Selecting among crystals of four elements by Young's modulus

Using MACE-MPA-0+D3(BJ) in MACE 0.3.16, we calculate the Young's modulus of 10 crystals of four elements one by one until a value of 192 GPa, within 7 GPa, is found. For each candidate, the volume per atom from earlier calculations is given below.

```
candidate,structure,volume per atom (Å³)
Hf2Sn2Se7S,Cm,25.168
SrCaHf2O6,Cmmm,13.345
Zr2TiSiO8,I-4m2,11.886
Rb2LiFeF6,P-3m1,16.429
GaIn7Te4Se4,Pm,31.984
Hf2AsClO2,P2_1,15.665
Sc4ZnCdO8,F-43m,12.508
Bi4Te4SeS,C2/m,31.503
Bi4Se3SCl4,Pm,27.498
Ti2Pt2SiGe,R3m,17.027
```

The choice of candidates follows a trend from earlier results for crystals of four elements: a larger volume per atom mostly comes with a lower Young's modulus. We start with Bi4Te4SeS, which gives 48 GPa. The value is too low. We therefore turn to Ti2Pt2SiGe, whose volume per atom is smaller at 17.027 Å³, and obtain 160 GPa. A straight line through the last two results puts the target at a volume per atom of about 12.891 Å³. Of the remaining candidates, Sc4ZnCdO8 comes nearest (12.508 Å³), and it gives 157 GPa. Against the rule of thumb, Sc4ZnCdO8 leads away from the target, indicating that the volume per atom alone does not decide the result. We continue the search. Since the result falls short of the target, the next candidate has a smaller volume per atom. This is Zr2TiSiO8 (11.886 Å³), which gives 196 GPa. This crystal is therefore the one sought, found after four runs.